Finding the biaxial strain in the (100) plane that gives NbAlB4 (Pmmm) a chosen density

We ask at which biaxial strain in the (100) plane the density of NbAlB4 (Pmmm) reaches 4.996 g/cm³, within 0.010 g/cm³, and answer with PBE calculations in VASP 6.6.1. We restrict the search to -1.2, 0, +1.2 and +2.4 %, since these are the only settings at which a run is possible.

The first run, at 0 %, gives 5.092 g/cm³. So far the result is too high. We know that stretching a crystal usually lowers its density. This points us to +2.4 %, and the run there gives 4.898 g/cm³. A straight line through the last two runs reaches the target at about +1.2 %. The nearest available setting is +1.2 %, which gives 4.995 g/cm³. The result matches 4.996 g/cm³ within the tolerance, which ends the search.